# Tuning the density of BaTiO3 (R3m) by biaxial strain in the (0001) plane

Using Quantum ESPRESSO with PBE, runs at several values of the biaxial strain in the (0001) plane are made until the density of BaTiO3 (R3m) is within 0.020 g/cm³ of 5.895 g/cm³. Runs are available only at the following settings: -2.4, -1.2, 0, +1.2 and +2.4 %.

The first run, at 0 %, gives 5.781 g/cm³.
So far the result is too low. It is known that stretching a crystal usually lowers its density, which points the search toward -2.4 %. That run gives 6.025 g/cm³.
A linear estimate based on the last two runs suggests -1.1 %. Since -1.2 % is the nearest setting available, that is where the next run goes. It gives 5.904 g/cm³.
That falls within the tolerance, which completes the search in three runs.